Reaching a wanted mean nearest-neighbour distance in Pt2Si (P-62m): a scan of the biaxial strain in the (0001) plane

The question here is which biaxial strain in the (0001) plane brings the mean nearest-neighbour distance of Pt2Si (P-62m) to 2.4016 Å within 0.0040 Å. It is answered with MACE-MPA-0 calculations in MACE 0.3.16. The choice is limited to -4.5, -3, -1.5 and 0 %, because runs were possible only at these settings.

Starting at 0 % gives a value of 2.4280 Å. Up to this point the value was too high. It is known that stretching a crystal usually moves its atoms apart, so the search moved to −3 % and obtained 2.3771 Å. A linear estimate based on the last two runs points to about −1.6 %. We therefore run at −1.5 %, the closest available setting, and obtain 2.4012 Å. This meets the target within the tolerance, which ended the search.